**Screening crystals of two elements by minimum direct gap**

Which of 10 crystals of two elements reaches a minimum direct gap of 5.5 eV, within 0.2 eV, is settled by calculation. With r2SCAN+D4 in the unnamed plane-wave code, the candidates are treated one at a time. We begin from the volume per atom of the candidates, available from earlier calculations and listed below.

```
candidate,structure,volume per atom (Å³)
Bi2Te3,R3m,35.7
CdCl2,R-3m,25.1
ZnS,zinc blende,19.4
CdS,zinc blende,25.1
BP,wurtzite,11.6
Sb2Te3,R-3m,33.1
CdS,wurtzite,25.1
CaO,rock salt,13.7
SiO2,Pa-3,7.3
MgF2,rutile,10.8
```

Earlier results for crystals of two elements show that those with a larger volume per atom mostly have a smaller minimum direct gap. This guides the choice of the next candidate. The search starts with Bi2Te3. Its minimum direct gap is 0.6 eV. Too low. Following the rule of thumb, we choose CaO, whose volume per atom of 13.7 Å³ is smaller, and find 4.6 eV. The two latest results, taken on a straight line, point to a volume per atom of roughly 8.7 Å³. We choose SiO2, whose volume per atom of 7.3 Å³ is the nearest remaining, and obtain 5.5 eV. This crystal is therefore the one we were looking for.